# Search among crystals that contain titanium by degree of spin polarisation near the Fermi level

Using Quantum ESPRESSO 7.5 and LDA, the degree of spin polarisation near the Fermi level of 8 crystals that contain titanium is calculated one candidate at a time until a value of 35 % within 3 % is found. Structural relaxation had been carried out separately, with PBEsol, prior to these calculations.

For every candidate, the mean atomic mass is available in advance, as listed here.

\begin{tabular}{lrr}
\hline
candidate & structure & mean atomic mass (u) \\
\hline
Hf2TiCrN4 & Pmm2 & 64.1 \\
SrTi3O6 & P4/mmm & 32.7 \\
TiFePd6 & P4/mmm & 92.8 \\
Ca2TiCrO6 & P4/mmm & 27.6 \\
BaTi3O6 & P4/mmm & 37.7 \\
TiFeO3 & R3c & 30.3 \\
TiCrO3 & R-3 & 29.6 \\
LaTiO3 & P3m1 & 47.0 \\
\hline
\end{tabular}

The choice is guided by earlier results for crystals that contain titanium, in which a higher mean atomic mass mostly came with a lower degree of spin polarisation near the Fermi level. The first candidate is Hf2TiCrN4, with a calculated degree of spin polarisation near the Fermi level of 1 %. With the result too low, BaTi3O6 is calculated next, as its mean atomic mass of 37.7 u is lower. The value obtained is 69 %. From a straight line through the two most recent points, a mean atomic mass of about 50.9 u is expected to meet the target. Among those left, LaTiO3 (47.0 u) is nearest, and its result is 64 %. In total, three runs were made. According to the results and the rule of the search, the mean atomic mass of the wanted crystal should lie between 47.0 u and 64.1 u. Since no untried candidate has a value in that range, the search is stopped. The nearest result was that of LaTiO3, 64 %.